Among 11 crystals that contain lithium, which one reaches a mean nearest-neighbour distance of 2.62 Å, within 0.04 Å? Candidates are calculated one by one with PBE in Quantum ESPRESSO 7.5.

Already known for every crystal is the mean atomic mass, given in the table below.

| candidate | structure | mean atomic mass (u) |
|---|---|---|
| LiPS3 | C2/m | 26.82 |
| NaLiCO3 | C2/m | 14.99 |
| Li2TaNbS6 | R3 | 48.01 |
| LiCrRu2 | Heusler | 65.27 |
| Li2Ag2Sn2Sb3As | Fmm2 | 90.72 |
| LiTi4TlO8 | F-43m | 37.91 |
| Li2ZrO3 | C2/c | 25.52 |
| LiCuBi2O6 | R32 | 58.44 |
| LiAgSO4 | P6_3 | 30.12 |
| LiAsSe2 | Cc | 59.95 |
| Li8V2SbAsO12 | C2 | 22.75 |

Going by earlier results for crystals that contain lithium, those with a higher mean atomic mass mostly have a larger mean nearest-neighbour distance. This guides which one to try.

First up is Li2ZrO3, which gives 2.08 Å. Since the result is below the target, I picked LiAsSe2, with a higher mean atomic mass of 59.95 u, and got 2.50 Å. Based on a straight line through the previous two results, a mean atomic mass of about 69.79 u should do it. That makes LiCrRu2 (65.27 u) the best choice left, and it gives 2.53 Å. The value falls short, so the choice falls on Li2Ag2Sn2Sb3As, which has a higher mean atomic mass of 90.72 u. It gives 2.72 Å. After four runs, I have to report no hit. The guiding rule, together with what the runs gave, puts the mean atomic mass of the wanted crystal between 65.27 u and 90.72 u, with 2.62 Å as the aim. No candidate left untried falls there. Nearest was LiCrRu2, with 2.53 Å.